For Mo4Se3S5 (Cm), the aim is to locate the biaxial strain in the (100) plane at which the effective hole mass equals 0.911 mₑ within 0.020 mₑ. The runs below were done with PBE+D3(BJ) in VASP. For this question the available runs cover -3.6, -2.4, -1.2 and 0 % only.

At 0 %, the starting point, the calculation yields 0.787 mₑ. The opening run sat at the end of the available range and fell short of the target. Only one direction is left to try, so −1.2 % follows, with a result of 0.856 mₑ. By a linear estimate from the last two runs, the target should lie near −2.2 %. Using the closest available setting, −2.4 %, gives 0.953 mₑ. Although −2.4 % and −1.2 % are adjacent settings whose results enclose the target of 0.911 mₑ, neither falls within the tolerance, so the search finds no match. Of the two, −2.4 % comes closest at 0.953 mₑ. A linear interpolation between them suggests the target would be reached near −1.9 %.